Which of 16 films that contain tin has a band gap of 1.253 eV, within 0.100 eV? We calculate the band gap one candidate at a time with r2SCAN in VASP 6.6.1.

Below is the mean nearest-neighbour distance of each candidate, as obtained in earlier calculations.

| candidate | crystal structure | film | mean nearest-neighbour distance (Å) |
|---|---|---|---|
| PtSn(10-10) | NiAs type | 14.3 Å | 2.71 |
| Cs2SnCl6(110) | Fm-3m | 3.7 Å | 2.69 |
| SnSiO4(010) | P2_12_12 | 9.8 Å | 1.76 |
| CdSn2As2(11-20) | R-3m | 4.0 Å | 2.64 |
| ZnSi2SnO6(001) | C2/c | 7.7 Å | 1.69 |
| SnPb4Te5(11-20) | R-3m | 4.5 Å | 3.02 |
| Sr2TiSnO6(100) | I4/m | 8.4 Å | 2.04 |
| SnTe(001) | rock salt | 9.4 Å | 3.07 |
| WSn2(0001) | P6_222 | 5.0 Å | 2.76 |
| Sn3TeSeS(11-20) | P3m1 | 4.2 Å | 2.73 |
| SnPb4S5(010) | Immm | 5.8 Å | 2.63 |
| ScSn3(0001) | P6_3/mmc | 5.6 Å | 3.13 |
| BaSnS2(010) | P2_1/c | 6.2 Å | 2.68 |
| Ge4SnTe4Se(11-20) | R3m | 4.2 Å | 2.73 |
| Rb2SnBr6(111) | Fm-3m | 18.4 Å | 2.87 |
| HfSnO4(110) | I4_1md | 7.3 Å | 2.00 |

The choice is guided by earlier results for films that contain tin: where the mean nearest-neighbour distance is larger, the band gap is mostly smaller. We begin with HfSnO4(110), which gives 2.917 eV. Too high. The next choice is SnPb4S5(010), whose mean nearest-neighbour distance of 2.63 Å is larger, and its result is 1.785 eV. Linear estimate from the last two results: a mean nearest-neighbour distance of about 2.93 Å. The nearest remaining candidate, Rb2SnBr6(111) at 2.87 Å, gives 1.830 eV. Against the rule of thumb, Rb2SnBr6(111) took the value further from the target. The mean nearest-neighbour distance alone does not decide the outcome, and we go on. To bring the value down, the next candidate has a larger mean nearest-neighbour distance. This is SnTe(001) at 3.07 Å, giving 0.442 eV. The straight line through the last two results reaches the target at a mean nearest-neighbour distance of about 2.95 Å. Next is SnPb4Te5(11-20), whose mean nearest-neighbour distance of 3.02 Å is nearest, and the result is 1.296 eV. The result is close enough to 1.253 eV, and this crystal completes the search.